The biaxial strain in the (001) plane at which GaInP2 (P-4m2) reaches the wanted band gap

We looked for the biaxial strain in the (001) plane that brings the band gap of GaInP2 (P-4m2) to 0.81 eV, with a tolerance of 0.01 eV, using PBE in VASP 6.6.1. The calculations could be done at -1.5, 0, +1.5 and +3 % only.

The first run, at 0 %, gives 0.76 eV. The result is too low. With only one point the direction is unclear, so we checked +3 % as well: 0.55 eV.

This moved away from the target, so the next run is on the other side, at -1.5 %: 0.81 eV. We stopped here, since this result is within the tolerance. In total the search took three runs.

The table that follows gives each of these runs in the order they were performed.

```
strain (%),band gap (eV)
0,0.76
3,0.55
-1.5,0.81
```